**Biaxial strain in its plane required for a given band gap of BN (single layer)**

The question is which biaxial strain in its plane gives BN (single layer) a band gap of 4.51 eV, allowing 0.01 eV. It is settled by PBE calculations in VASP. Runs exist for 0, +1, +2 and +3 % only.

Starting at 0 % yields 4.66 eV.

Too high a value at the very first setting, which lies at one end of the range, leaves settings on one side only. Of these, +1 % is tried next and gives 4.58 eV.

On a straight line through the previous two results the target falls at about +1.9 %. Running at +2 %, the nearest setting, gives 4.51 eV.

With that, the result lies within the tolerance, and the search stops after three runs.